## Searching crystals that contain arsenic for a target net spin moment per atom

This page records a search among 10 crystals that contain arsenic for a net spin moment per atom of 0.279 μB (tolerance 0.060 μB). Calculations were done one by one with PBE+U in VASP. The table below gives the volume per atom of each candidate, taken from earlier calculations.

<table>
<tr><th>candidate</th><th>volume per atom (Å³)</th></tr>
<tr><td>GdRh2As2 (P4/nmm)</td><td>18.1</td></tr>
<tr><td>GdAsP2 (C2/m)</td><td>20.3</td></tr>
<tr><td>Sr11Gd3In3As12 (R3)</td><td>28.9</td></tr>
<tr><td>Mn3SnAs4O16 (Pm)</td><td>13.9</td></tr>
<tr><td>EuNiAs (P6_3/mmc)</td><td>21.2</td></tr>
<tr><td>Cr3As2O8 (P2_1/c)</td><td>13.7</td></tr>
<tr><td>FeCuAsO4 (Pnma)</td><td>12.5</td></tr>
<tr><td>SrV2As2O10 (Fdd2)</td><td>13.0</td></tr>
<tr><td>KCrAsO4 (Pna2_1)</td><td>16.4</td></tr>
<tr><td>NiBiAsO5 (P-1)</td><td>13.7</td></tr>
</table>

I chose the next candidate using a trend from earlier results for crystals that contain arsenic: where the volume per atom is larger, the net spin moment per atom is mostly larger as well. The first candidate is SrV2As2O10, and its net spin moment per atom comes out as 0.133 μB. That is too low, so next is a crystal with a larger volume per atom: Mn3SnAs4O16, with 13.9 Å³. It gives 0.542 μB. Too high. I moved to Cr3As2O8, whose volume per atom is smaller at 13.7 Å³, and got 0.308 μB. This crystal is the match, and the search is finished after three runs.